This section looks for the biaxial strain in the (100) plane that gives Ga4Ru3 (C2/m) a mean nearest-neighbour distance of 2.5164 Å, within 0.0004 Å. All runs use PBEsol in the unnamed plane-wave code. Calculations are available only at -1, -0.5, 0, +0.5 and +1 %.

Run 1 is at 0 % and gives 2.5139 Å. The value so far is below the target. The direction of change is not yet known. A second run at +0.5 % gives 2.5121 Å. The straight line through the last two points gives -0.69 %. The nearest possible setting is -0.5 %. There the value is 2.5162 Å. The target of 2.5164 Å is reached within the tolerance. The search ends after three runs.